### Finding the right pressure for a chosen product of resistivity and mean free path in Ba2N (R-3m)

At which pressure does the product of resistivity and mean free path of Ba2N (R-3m) reach 38.18 ×10⁻¹⁶ Ω m², within 0.30 ×10⁻¹⁶ Ω m²? Calculations with r2SCAN in VASP can answer this. Runs were possible at a fixed set of settings only. These were 0, 0.5, 1 and 2 GPa.

At 0.5 GPa, the calculation gives 36.22 ×10⁻¹⁶ Ω m². That is too low. One run does not show which way to go, so we try 1 GPa. It gives 34.57 ×10⁻¹⁶ Ω m². A linear estimate from the last two results points to about -0.09 GPa. We run the closest setting, 0 GPa, and get 38.14 ×10⁻¹⁶ Ω m². That is within the tolerance, and the search ends.